Screening crystals that contain titanium by effective electron mass

Among 10 crystals that contain titanium, one with an effective electron mass of 2.0 mₑ is sought. The tolerance is 0.1 mₑ. Candidates are calculated one after the other with revTPSS in VASP 6.6.1. Before these calculations, the structures had been relaxed with PBEsol.

Each candidate already has a calculated band gap. The values are as follows.

```
candidate      structure  band gap (eV)
Li4ZrTiSi2O10       P4mm            3.4
SrTiAl2O6         P4/mmm            0.4
HfTi2SiO8           Pmm2            1.8
TiSiO4              Cmmm            1.2
Ba2HfTiO6         P4/mmm            2.4
TiWO5             Pmc2_1            1.1
Li2TiSiO5         P4/nmm            3.5
Ba3Ti2SnO9          Pmm2            2.4
ZrTiPb2O6           Amm2            2.2
Zr2HfTiO8            I-4            3.5
```

Earlier results for crystals that contain titanium show a trend. Those with a larger band gap mostly have a larger effective electron mass. This guides the choice. The rule applies only to crystals that contain titanium. The first candidate is SrTiAl2O6. Its effective electron mass comes out at 0.9 mₑ. That is too low. The next candidate has a larger band gap. It is ZrTiPb2O6, with a band gap of 2.2 eV. It gives 0.3 mₑ. For ZrTiPb2O6, the value went the wrong way. The rule of thumb failed here. The band gap alone does not decide. The search continues. We are below the target, so we move to a larger band gap and take Li2TiSiO5 (3.5 eV). The result is 2.0 mₑ. That is the crystal looked for. No further candidates are needed.